At what strain along [001] under uniaxial stress does the band gap of Si3GeO8 (C2/m) reach 3.665 eV, to within 0.004 eV? We answer this with calculations using PBEsol in GPAW 26.7.0. Only the settings -1, 0, +1 and +2 % are open to calculation, and no values in between can be tried.

Starting at 0 %, we find 3.706 eV. This is too high, and a single run does not tell us which way to go. A second run at +2 % gives 3.666 eV. That is close enough to the target of 3.665 eV, so we stop.